Problem: at which biaxial strain in the (100) plane does the volume per atom of Ti5CoSb2 (I4/mcm) reach 17.23 Å³, within 0.06 Å³? I answer this with PBE calculations in the unnamed code. The settings available to me are -3, -1.5, 0, +1.5 and +3 %, and nothing in between.

My first calculation is at 0 %, and the result is 17.40 Å³. -3 % is the next setting I try, because the value is too high and stretching a crystal usually gives it more volume. It yields 16.81 Å³.

A straight line through the last two runs reaches the target at about -0.9 %. The nearest available setting is -1.5 %, which gives 17.09 Å³. Between the neighbouring settings -1.5 % and 0 % the result passes the target of 17.23 Å³, but neither comes close enough. The nearest is -1.5 % at 17.09 Å³. Interpolating linearly, I estimate the target would be reached at about -0.8 %.

Here is the full list of runs, kept in the order I ran them.

```
strain (%)  volume per atom (Å³)
0                          17.40
-3                         16.81
-1.5                       17.09
```